Selection by volume per atom among crystals that contain indium

The aim is to find which of 15 crystals that contain indium has a volume per atom of 15.6 Å³, within 0.6 Å³. The volume per atom is calculated for one candidate at a time with PET-MAD-S 1.6 in UPET 0.3.1. The mean atomic mass of each candidate is already known and is listed below.

| candidate | structure | mean atomic mass (u) |
|---|---|---|
| AlGaIn4As6 | Cm | 83.79 |
| YAl2InN4 | Pmmm | 39.21 |
| Ga3InSb2As2 | Fmm2 | 89.67 |
| BeInN | Cmce | 45.95 |
| In3As2P | Imm2 | 87.55 |
| InSb | rock salt | 118.29 |
| InAuPtSn | P3m1 | 156.40 |
| In5AsP4 | Imm2 | 77.29 |
| Ga2InSb2P | P3m1 | 88.13 |
| InAlSb2 | Pmm2 | 96.33 |
| Al2In2AsN3 | Pm | 50.07 |
| In4SbAs3 | Amm2 | 100.73 |
| Al2GaIn3As3P3 | Cm | 65.49 |
| In2O3 | Ia-3 | 55.53 |
| InAg2 | P6_3/mmc | 110.19 |

In selecting candidates, use was made of the observation that crystals that contain indium with a higher mean atomic mass mostly have a larger volume per atom, according to earlier results.

The first candidate is Ga2InSb2P, with a calculated volume per atom of 27.9 Å³. This result is too high, so a crystal with a lower mean atomic mass is taken next: YAl2InN4, with 39.21 u. It gives 11.3 Å³. From the last two results, a linear estimate gives a mean atomic mass of roughly 51.88 u. The nearest remaining candidate, Al2In2AsN3, has 50.07 u and gives 15.4 Å³. This crystal is therefore the one sought.